### A target minimum direct gap among crystals of space group R-3m

Here we search among 13 crystals of space group R-3m for one with a minimum direct gap of 4.53 eV, within 0.20 eV. Each candidate is calculated in turn with r2SCAN in the unnamed plane-wave code. For each candidate, the formation energy is available from previous calculations and is listed below.

| candidate | formation energy (eV/atom) |
|---|---|
| ZrSn3Se8 | -0.66 |
| SnPb6S7 | -0.65 |
| LaOF | -4.16 |
| GeSnTe2 | -0.12 |
| Ba2CuO2F | -2.58 |
| YAgO2 | -2.49 |
| SnPb6Se7 | -0.64 |
| Sr3P2O8 | -3.17 |
| Mg3ZnSi2O8 | -2.81 |
| Ge8Te4SeS3 | -0.04 |
| AlInAu2O4 | -1.53 |
| SnPb6Te7 | -0.47 |
| SrCaO2 | -3.07 |

Earlier results for crystals of space group R-3m show that those with a higher formation energy mostly have a smaller minimum direct gap, and we use this to guide the choice.

Starting with GeSnTe2, we get 0.28 eV.

Too low, so we move to a lower formation energy and try Mg3ZnSi2O8 (-2.81 eV/atom). Its result is 4.56 eV.

So this is the crystal in question, and no further candidates need to be checked.